**Screening crystals that contain sulfur by mean nearest-neighbour distance**

To find which of 11 crystals that contain sulfur comes within 0.0200 Å of a mean nearest-neighbour distance of 2.3614 Å, I ran r2SCAN in VASP for one candidate at a time.

Each candidate's mean atomic mass is known beforehand and listed here.

```
candidate        mean atomic mass (u)
Ge2PbS3 (P-3m1)                 74.77
CdCu2GeS4 (P1)                  55.05
Cd6Te3Se2S (Cm)                103.94
Be2SeS (I-42d)                  32.26
ZnAl2S4 (I-4)                   35.37
LiAgGeS3 (P2_1)                 47.27
MgHgS2 (I-42d)                  72.25
Cd3TeS2 (I-4m2)                 88.16
Zn2CdHgS4 (Cm)                  71.50
Cd3Te2S (Cm)                   104.08
Mg2SeS (P3m1)                   39.91
```

For crystals that contain sulfur, earlier results show a larger mean nearest-neighbour distance mostly in those with a higher mean atomic mass. The search follows this. The first candidate is Cd6Te3Se2S, with a mean nearest-neighbour distance of 2.6709 Å. Since the value is too high, the next choice is Zn2CdHgS4, whose mean atomic mass is lower at 71.50 u. The result is 2.3861 Å. The result is above the target, so I took CdCu2GeS4, with a lower mean atomic mass of 55.05 u. It gives 2.2960 Å. The search is finished without a match. Going by the results so far and the rule that guided the search, the mean atomic mass of the wanted crystal should lie between 55.05 u and 71.50 u, and none of the untried candidates lies in that range. The closest result was that of Zn2CdHgS4, at 2.3861 Å. This took three runs in total.